## Matching a required band gap within crystals of space group P31m

I want to find which of the 10 crystals of space group P31m reaches a band gap of 0.41 eV, within 0.05 eV. To answer this I calculate one candidate at a time with r2SCAN in VASP 6.6.1. Structural relaxation was done separately, with LDA, before the calculations reported here.

The table below gives the known mean atomic mass of each candidate.

| candidate | mean atomic mass (u) |
|---|---|
| GaIn5N6 | 61 |
| ScIn5N6 | 59 |
| AlIn3B2N6 | 40 |
| CdHg3Pb2Se3S3 | 122 |
| Hf3Ti2SiC6 | 61 |
| Al5InSb6 | 82 |
| Cd2Hg3PbSe3S3 | 114 |
| AlGa2In3N6 | 50 |
| Hf3TiSi2C6 | 59 |
| Sc2AlIn3N6 | 45 |

Earlier results for crystals of space group P31m show that those with a higher mean atomic mass mostly have a smaller band gap. This relation guides the choice among the candidates. Starting with AlGa2In3N6, I obtain a band gap of 1.08 eV. The value lies above the target, which points to a higher mean atomic mass. The next candidate is GaIn5N6, with 61 u, and it yields 0.42 eV. This crystal meets the criterion, so I stopped after two runs.